### Finding a crystal with a chosen band gap among crystals of space group I-4m2 that contain nitrogen

I want to find, among 9 crystals of space group I-4m2 that contain nitrogen, one with a band gap of 1.297 eV, within 0.050 eV. I compute the candidates one after another with PBE in FLEUR MaX-R8.1. I took the crystal structures from a previous relaxation with PBEsol. The candidates and their known mean atomic masses:

```
candidate   mean atomic mass (u)
B3SbN2                      30.4
Al3As2N                     40.8
La3Ti2N3O4                  51.5
B3AsN2                      22.6
InAg2IN2                    80.9
AlIn2N3                     49.8
CrWCN                       65.5
B3PN2                       15.2
Al2GaN3                     27.6
```

Among crystals of space group I-4m2 that contain nitrogen, a higher mean atomic mass has mostly gone with a smaller band gap in earlier results. I let this guide my choice.

Run 1: AlIn2N3, with a band gap of 0.554 eV. Since the result falls short of the target, I choose B3SbN2, with a lower mean atomic mass of 30.4 u. It yields 0.000 eV. For B3SbN2, the value went the wrong way, contrary to the rule of thumb, so the mean atomic mass does not decide everything. I go on. With the result below the target, I go to a lower mean atomic mass and calculate B3PN2 (15.2 u). It gives 1.266 eV. With this crystal the target is met, and I end the search after three runs.